# Finding the strain along [110] under uniaxial stress that gives LiAg (CsCl type) a set uniaxial stress

We want the strain along [110] under uniaxial stress at which the uniaxial stress of LiAg (CsCl type) reaches 0.5 GPa, within 0.1 GPa. PBEsol calculations in VASP answer this. Our data set gives results at -2, -1, +1 and +2 % only.

The first run, at -1 %, gives -0.5 GPa.

Here more stretching needs more tensile stress. Our result is too low, so +1 % is the sensible next step. It yields 0.5 GPa.

This is close enough. We end the search here.